The search covers 11 crystals of space group P3m1, with a target elastic constant C11 of 55.07 GPa and a tolerance of 3.00 GPa. The elastic constant C11 of one candidate at a time is calculated with LDA in SIESTA 5.4.2.

For each candidate, the volume per atom from previous calculations is given in the table below.

| candidate | volume per atom (Å³) |
|---|---|
| Mg2SeS | 24.10 |
| Ca2BiI | 37.34 |
| Zn2TeSe | 25.09 |
| Pb3TeSeS | 28.63 |
| Re2SeS3 | 16.97 |
| Cd3TeS2 | 26.37 |
| SiSn | 26.53 |
| ZnCdHgS3 | 22.07 |
| MgPbSeS | 29.91 |
| Zn2AsBr | 24.14 |
| CdCu3S4 | 18.06 |

In earlier results for crystals of space group P3m1, the elastic constant C11 is mostly lower when the volume per atom is larger. This relation is used to select the next candidate.

1. Candidate 1 is MgPbSeS, and the result is 48.37 GPa.
2. This is below the target, so the next candidate has a smaller volume per atom: SiSn, with a volume per atom of 26.53 Å³. It gives 118.58 GPa.
3. A straight line through the last two results puts the target at a volume per atom of about 29.59 Å³. Of the remaining candidates, Pb3TeSeS comes nearest (28.63 Å³) and gives 101.13 GPa.

The search ends without a match. From the results so far and the rule that guided the search, the wanted crystal should have a volume per atom between 28.63 Å³ and 29.91 Å³, but none of the untried candidates lies in that interval. The closest result was that of MgPbSeS, at 48.37 GPa.